## Target lattice parameter a for TiMo (R-3m): scan of pressure

Sought: the pressure at which TiMo (R-3m) has a lattice parameter a of 2.957 Å, within 0.002 Å. Calculations with AM05 in VASP 6.6.1. Only the settings 0, 1.5, 3 and 6 GPa are available for runs.

First run at 1.5 GPa gives 2.981 Å.
The value so far is too high. Since pressure usually shortens the lattice parameters, the next setting is 3 GPa, which gives 2.973 Å.
A straight line through the last two runs reaches the target at about 6.0 GPa. The nearest available setting, 6 GPa, gives 2.957 Å.
That matches 2.957 Å within tolerance, and the search stops here, after three runs.